The target is a density of 5.853 g/cm³ for AlNi (CsCl type), with a tolerance of 0.005 g/cm³. We vary the biaxial strain in the (001) plane and calculate each setting with PBE in VASP 6.6.1. For this question the available settings are 0, +0.75, +1.5 and +2.25 %. Intermediate values cannot be run.

The search begins at 0 %, with a result of 5.876 g/cm³.

The result so far is too high, and stretching a crystal usually lowers its density. On that basis the search continues with +0.75 %, which returns 5.856 g/cm³.

With this result inside the tolerance, the search is complete. It took two runs in total.